## Looking through crystals that contain molybdenum for the required transverse speed of sound

Among 15 crystals that contain molybdenum, I am looking for one with a transverse speed of sound of 3.83 km/s, within 0.09 km/s. I calculate the transverse speed of sound one candidate at a time with PET-OMAD-S in UPET 0.3.1.

The following table lists the known mean atomic mass for each candidate.

| candidate | structure | mean atomic mass (u) |
|---|---|---|
| WMoO6 | P4/mmm | 47 |
| InMo3S3 | P6_3/m | 71 |
| NbMo3 | R-3m | 95 |
| Ta2VMoC4 | R-3m | 70 |
| Ti2WMoCN | Pmm2 | 67 |
| Mg2WMoH4O10 | P1 | 27 |
| NbRuMo2 | F-43m | 96 |
| TaMo2CN2 | P-6m2 | 69 |
| NbWMoSi6 | Fmm2 | 60 |
| WMo2C3 | P-6m2 | 69 |
| WMoSi2Ge2 | Amm2 | 80 |
| ZrHfW2Mo2 | Imm2 | 138 |
| NbMoSi | P-62m | 72 |
| TaMo2 | I4/mmm | 124 |
| WMo3 | P4/mmm | 118 |

Earlier results for crystals that contain molybdenum show that those with a higher mean atomic mass mostly have a lower transverse speed of sound, and I used this to guide my choice. Starting with NbMoSi, I get 3.66 km/s for the transverse speed of sound. The value is below the target. I therefore chose TaMo2CN2, with its lower mean atomic mass of 69 u, and got 4.20 km/s. The value is above the target. I therefore chose InMo3S3, with its higher mean atomic mass of 71 u, and got 2.10 km/s. The value is too low. So the next pick is Ta2VMoC4, whose mean atomic mass is lower, at 70 u. It gives 3.78 km/s. This crystal meets the target of 3.83 km/s, and I stopped the search here.